## Finding the share of S replaced by Se that gives Na5InS4 (P2_1/m) the wanted effective hole mass

I need the share of S replaced by Se at which Na5InS4 (P2_1/m) has an effective hole mass of 0.46 mₑ, with a tolerance of 0.01 mₑ. To find it I ran PBEsol calculations in GPAW at several settings. I can run the calculation at 37.5, 50, 87.5 and 100 % and at no other setting.

A first calculation at 37.5 % yields 0.58 mₑ. The first run was at the end of the setting range, and its value was too high. With only one direction left, I moved to 87.5 %, which gave 0.49 mₑ. Since the change went the right way but fell short, the next setting is 100 %, further along. Result: 0.46 mₑ. The result is within tolerance of the target, so no further runs are needed. Total: three runs.